There are 11 crystals that contain sulfur to choose from. We want one with an effective hole mass of 0.423 mₑ, give or take 0.020 mₑ. We calculate one candidate at a time with TASK in GPAW 26.7.0. Before these calculations, the structures had been relaxed with a different method, r2SCAN. We already have the band gap for each candidate from earlier calculations. Here they are.

| candidate | structure | band gap (eV) |
|---|---|---|
| Zn4SeS3 | Pmm2 | 3.415 |
| Li2Ga2Se3S | C2 | 3.845 |
| Sc2TeS2 | Immm | 1.548 |
| CdHg2Se2S | Imm2 | 0.654 |
| MgZn3SeS3 | Pm | 3.711 |
| LiGaSeS | I2_12_12_1 | 4.148 |
| Mg7Zn2CdSe4S6 | P1 | 4.029 |
| HfTiPt2S8 | C2/m | 0.701 |
| ZnCd4Se2S3 | Imm2 | 2.179 |
| ZrSO | half-Heusler | 1.979 |
| Mg4ZnSe2S3 | Imm2 | 4.507 |

For crystals that contain sulfur, earlier results show that the band gap and the effective hole mass mostly rise together. So a larger band gap points to a larger effective hole mass. I chose candidates with this in mind. We start with MgZn3SeS3. The result is 0.506 mₑ. This is too high. So we pick a crystal with a smaller band gap: Zn4SeS3, with 3.415 eV. It gives 0.436 mₑ. This result is within the tolerance, so the search is over. This is the crystal we wanted.